At which strain along [001] under uniaxial stress does the mean nearest-neighbour distance of TaC (rock salt) reach 2.2191 Å, within 0.0006 Å? I answer this question with r2SCAN calculations in the unnamed plane-wave code. For this question, I am limited to 0, +1.2, +2.4 and +3.6 %.

I begin at 0 %, which gives 2.2312 Å. Since I began at an extreme setting and the value was too high, every remaining candidate lies on one side of it. I therefore move to +2.4 % and obtain 2.2225 Å. From the last two runs, a straight line suggests about +3.3 %. I take +3.6 %, the nearest available setting, which gives 2.2192 Å. That is close enough to the target of 2.2191 Å, and I stop after three runs.